## Finding a crystal with a chosen density among crystals of four elements

We search 13 crystals of four elements for a density of 4.34 g/cm³, within 0.30 g/cm³. Each candidate needs its own calculation. These use PBE in VASP 6.6.1.

The following table gives the known mean atomic mass of every candidate.

| candidate | structure | mean atomic mass (u) |
|---|---|---|
| Ge4SnTe4S | R3m | 95.2 |
| Co2SeI2O | P4mm | 77.8 |
| MnGaPtOs | R3m | 127.5 |
| Lu2ScAlO6 | P4/mmm | 51.8 |
| TaNb2VO8 | P2/m | 45.5 |
| MgGePN | P3m1 | 35.5 |
| CaMn4Cu3O12 | Im-3 | 32.1 |
| Pb4Bi2PN | Amm2 | 161.5 |
| YScIn2N4 | P1 | 52.4 |
| HfCrAlC | P6_3mc | 67.4 |
| CaPdSO | Pmmm | 48.6 |
| K4GeCS6 | P-62m | 36.1 |
| TaNbV2O8 | C2/m | 42.0 |

The choice is guided by earlier results for crystals of four elements. In those, the mean atomic mass and the density mostly increase together. A higher mean atomic mass therefore points to a higher density. MgGePN is calculated first. Its density is 3.41 g/cm³. We are below the target. Next is CaPdSO, with a higher mean atomic mass of 48.6 u. Its result is 4.54 g/cm³. With 4.54 g/cm³, CaPdSO hits the target. The search ends after two runs.